**Selecting from films that contain tellurium by ionisation energy**

Which of 12 films that contain tellurium has an ionisation energy of 5.714 eV within 0.040 eV? Ionisation energy is calculated one candidate at a time with LDA in CP2K. Structures were relaxed beforehand with PBEsol.

The band gap of the candidates, from earlier calculations:

```
candidate	crystal structure	film	band gap (eV)
Cd5TeS4(11-20)	R3m	8.4 Å	1.358
Pb3Te2Se(10-10)	P-3m1	11.6 Å	0.329
CdTe(11-20)	wurtzite	6.9 Å	1.899
Pb5Te2Se2S(010)	R3m	8.8 Å	0.931
Ge5Te2Se2S(010)	Cm	8.0 Å	0.706
NaSbTe2(11-20)	R-3m	4.4 Å	1.265
MnHgTeSe(11-20)	P3m1	6.6 Å	0.244
ZrInAgTe3(010)	P2_1/m	4.1 Å	0.961
Pb2TeSe(110)	Pmc2_1	12.9 Å	0.619
Zn5Te3S2(11-20)	R3m	4.1 Å	2.683
GeSn2Te2Se(11-20)	P3m1	4.3 Å	0.777
Ge4SnTe3Se2(010)	Cm	6.2 Å	0.486
```

For films that contain tellurium, earlier results link a larger band gap mostly to a higher ionisation energy. The choice of candidates follows this. Starting with Ge4SnTe3Se2(010): ionisation energy 4.921 eV. Below the target, so a larger band gap is tried next. CdTe(11-20), at 1.899 eV, gives 5.623 eV. Since the result falls short, the next pick has a larger band gap: Zn5Te3S2(11-20) at 2.683 eV, yielding 5.741 eV. This crystal is the one looked for, and the search ends here.